Using VASP with HSE06, we calculate the minimum direct gap of 12 crystals of three elements, one at a time, looking for a value of 4.9 eV within 0.2 eV. The crystal structures had been relaxed with r2SCAN before these calculations were carried out.

We already know the mean atomic mass of all the candidates. The values are listed below.

| candidate | structure | mean atomic mass (u) |
|---|---|---|
| ScTaO4 | P2_1/c | 48 |
| ScNiBi | half-Heusler | 104 |
| NbRhPb | half-Heusler | 134 |
| ZnCN2 | R-3m | 26 |
| Ga4SbAs3 | R3m | 78 |
| CsIO3 | R3m | 62 |
| Hg7SeS6 | Imm2 | 120 |
| InAgS2 | I-42d | 72 |
| Sc3AlN4 | C2/m | 27 |
| Cs2SnI6 | Fm-3m | 127 |
| GaAlN2 | Pmn2_1 | 31 |
| MgSiSe3 | R-3 | 58 |

In earlier results for crystals of three elements, crystals with a higher mean atomic mass have usually had a smaller minimum direct gap. The search makes use of this trend. The first candidate is Hg7SeS6, whose minimum direct gap comes out at 0.2 eV. The result is below the target, so we move to a crystal with a lower mean atomic mass. We choose Sc3AlN4 (27 u), which gives 1.4 eV. To bring the value up, we pick a crystal with a lower mean atomic mass: ZnCN2, at 26 u. This gives 4.8 eV. This is the crystal we were looking for, so the search stops here.